In this part we want to find the share of Al replaced by B at which the lattice parameter c of AlN (wurtzite) reaches 4.874 Å, within 0.040 Å. To answer this we ran calculations with r2SCAN in the unnamed code. The calculations could be done at 0, 12.5, 50, 75 and 100 % only.

The first run, at 0 %, gives 4.979 Å.

The value from the first run, at the extreme setting, was too high. With only one direction left to go, we moved on to 12.5 %. This run gave 4.866 Å.

This is close enough to 4.874 Å, and we are done after two runs.

To hit 4.874 Å exactly, interpolation between the runs suggests a setting of about 11.6 %.